This search addresses the thickness of a film with (10-10) faces at which Ti4Al2CN (P-3m1) attains a mean nearest-neighbour distance of 2.18 Å (tolerance 0.01 Å), using MACE at the MACE-MPA-0 level. The search was confined to the discrete settings 5.3, 7.9, 10.5 and 13.1 Å.

The search is started at 10.5 Å, where 2.23 Å is obtained. A value above the target is obtained, so a second point is required to establish the trend. At 13.1 Å, 2.24 Å results. Since the previous step increased the deviation, a run on the opposite side, at 7.9 Å, is performed and gives 2.21 Å. The last step went in the right direction but not far enough, so 5.3 Å is tried next, giving 2.19 Å. With this value, the target of 2.18 Å is reached within the tolerance after four runs, and the search was stopped.